For CdSnSb2 (R3m), the strain along [1-100] under uniaxial stress is to be found at which the Fermi velocity equals 4.56 ×10⁵ m/s within 0.01 ×10⁵ m/s. Runs are made with PBEsol in the unnamed code. No settings other than -0.75, 0, +0.75 and +1.5 % are available for runs.

At 0 %, a value of 4.67 ×10⁵ m/s is obtained. As the result is too high and a single run does not indicate the direction, a second calculation is performed at +0.75 %, yielding 4.59 ×10⁵ m/s.

The direction is correct, but a larger step is needed. At +1.5 %, a value of 4.54 ×10⁵ m/s is found. Between the neighbouring settings +0.75 % and +1.5 % no further setting is available, and the target of 4.56 ×10⁵ m/s falls between their results. Neither result is within the tolerance. The best approximation is 4.54 ×10⁵ m/s, obtained at +1.5 %. By interpolation along a straight line, the target would be reached at about +1.20 %.